Among 8 crystals that contain mercury, a crystal is sought whose effective electron mass is 0.11 mₑ, within 0.01 mₑ. Each candidate is calculated in turn with PBE+D3, using SIESTA. The structures used were those relaxed previously with PBEsol, a separate method.

The minimum direct gap of every candidate is known from previous calculations and is tabulated as follows.

| candidate | minimum direct gap (eV) |
|---|---|
| Cd2HgF6 (Immm) | 2.25 |
| MgZn3HgS5 (R3m) | 1.21 |
| MgZnHg2S4 (P3m1) | 0.47 |
| MgHg2PbS4 (P3m1) | 0.79 |
| MgHg4S5 (I-4m2) | 0.30 |
| Mg2Cd2HgS5 (R3m) | 1.17 |
| AlInHgTe4 (I-4) | 1.18 |
| ZnHgSnS4 (I-4) | 1.51 |

Previous calculations on crystals that contain mercury show a tendency for the effective electron mass to be larger when the minimum direct gap is larger, and this informs the selection.

The first candidate is MgZn3HgS5, whose effective electron mass comes out as 0.17 mₑ.

The value lies above the target. The next candidate has a smaller minimum direct gap: MgHg2PbS4, at 0.79 eV, which gives 0.16 mₑ.

Since the result is too high, MgZnHg2S4 is chosen next for its smaller minimum direct gap of 0.47 eV. The result is 0.10 mₑ.

The crystal therefore meets the requirement, and the search stops after three runs.